Searching crystals of three elements for a target mean nearest-neighbour distance

Which of 9 crystals of three elements had a mean nearest-neighbour distance of 2.4208 Å, within 0.0300 Å? To find out, we calculated the mean nearest-neighbour distance of one candidate at a time, using PBEsol in Quantum ESPRESSO. The table below lists the mean atomic mass of each candidate, which was already known before the search.

```
candidate	mean atomic mass (u)
CsBC7 (Amm2)	25
Ti2GaN (P6_3/mmc)	45
ZrTiO4 (P2_1)	34
Cs3RbI4 (Im-3m)	124
MnCoNi2 (P3m1)	58
AlTlP2 (R3m)	73
MnCr2Sb3 (P-3m1)	87
AlInAs2 (P-4m2)	73
KInO2 (R-3m)	46
```

Our choice was guided by earlier results for crystals of three elements. In those, a higher mean atomic mass had mostly come with a larger mean nearest-neighbour distance.

The search started with Cs3RbI4. The calculation gave 3.8720 Å.

Too high. We moved to a crystal with a lower mean atomic mass and chose MnCoNi2, at 58 u. Its result was 2.4049 Å.

Its result fell within the tolerance of the target, and we ended the search after two runs.